We search 13 crystals that contain zinc for a maximum zone-centre phonon frequency without LO shift of 167.5 cm⁻¹, allowing 20.0 cm⁻¹. The candidates are calculated one after another with PET-OMAD-S, using UPET.

We begin from earlier calculations, which give the following mean nearest-neighbour distance for the candidates.

| candidate | structure | mean nearest-neighbour distance (Å) |
|---|---|---|
| ZnAl4Ag2Pd | Amm2 | 2.63 |
| ZnHg5SeS5 | P2 | 2.46 |
| ZnHg7Te5Se3 | R3m | 2.70 |
| MgZn4Te5 | R3m | 2.64 |
| Ca3Zn4P4 | Immm | 2.55 |
| MgZnO2 | Cmmm | 1.95 |
| ZnSnP2 | I-42d | 2.40 |
| Zn4PbSe2S3 | I4mm | 2.45 |
| MgZn2HgO4 | P3m1 | 1.99 |
| LiZn | Fd-3m | 2.62 |
| MgZnP2C2 | Pmm2 | 1.90 |
| CaZnSbF | P4/nmm | 2.54 |
| Zn2AgAu | Heusler | 2.70 |

For crystals that contain zinc, earlier results show that mean nearest-neighbour distance and maximum zone-centre phonon frequency without LO shift mostly move in opposite directions: a larger mean nearest-neighbour distance usually means a lower maximum zone-centre phonon frequency without LO shift. The choice follows from this.

1. For the first candidate, MgZnO2, the calculation gives 584.1 cm⁻¹.
2. To bring the value down, we pick a crystal whose mean nearest-neighbour distance is larger: ZnSnP2, at 2.40 Å. The result is 346.1 cm⁻¹.
3. The value exceeds the target, which points to a crystal with a larger mean nearest-neighbour distance. LiZn has 2.62 Å, and its calculation gives 410.7 cm⁻¹.
4. The result for LiZn moved away from the target, against the rule of thumb, so the mean nearest-neighbour distance is not all that counts. The search continues. To bring the value down, we pick a crystal whose mean nearest-neighbour distance is larger: ZnHg7Te5Se3, at 2.70 Å. The result is 180.6 cm⁻¹.

This crystal meets the target of 167.5 cm⁻¹ within the tolerance, so it is the one we wanted.